## Finding a target band gap among crystals that contain tin

The aim is to find, among 9 crystals that contain tin, one with a band gap of 0.61 eV, within 0.03 eV. Candidates are calculated one by one with revPBE+D3(BJ) in SIESTA 5.4.2.

Earlier calculations give the formation energy of each candidate:

```
candidate,formation energy (eV/atom)
Cs2SnPbI4Br2 (Pmmm),-1.5855
ZnSnN2 (Pna2_1),-0.1251
Cs2SnPbI5Br (Pmmm),-1.5568
Cs2SnPbIBr5 (Pmmm),-1.6875
La2SnS2N2 (P-6m2),-0.9946
Cs2SnPbBr6 (P4/mmm),-1.7341
MgSnN2 (R3m),-0.4086
Sn3N4 (P6_3/m),0.2422
Cs2SnPbI6 (P4/mmm),-1.5392
```

Among crystals that contain tin, a higher formation energy mostly goes with a smaller band gap, according to earlier results. The search uses this.

Run 1 is Cs2SnPbI5Br. Its band gap is 0.74 eV. The result exceeds the target. Next is a crystal with a higher formation energy, Cs2SnPbI6 (-1.5392 eV/atom), which gives 0.61 eV. This is the crystal that was looked for, after two runs.